The question was at which share of As replaced by Sb the volume per atom of SnAs (rock salt) would reach 25.19 Å³, within 0.30 Å³, and we answered it with PBE calculations in GPAW. Only the settings 0, 25, 50, 75 and 100 % are admissible for the calculations.

We started at 100 % and got 29.53 Å³. That first run, at the outermost setting, gave a value that was too high. Nothing lay past it, so we went the other way to 75 %, and the result was 28.34 Å³. The linear estimate from the last two runs put the target at about 9 %, so we went to 0 %, the nearest available setting. That gave 24.41 Å³. Joining the last two results with a straight line pointed to about 15 % for the target. The run at 25 %, the nearest available setting, gave 25.79 Å³. In the end no setting worked. The target of 25.19 Å³ lay between the results for 0 % and 25 %, which were neighbours, but neither result fell within the tolerance. The closer one was 25 %, with 25.79 Å³. A straight line between the two results reached the target at about 14 %.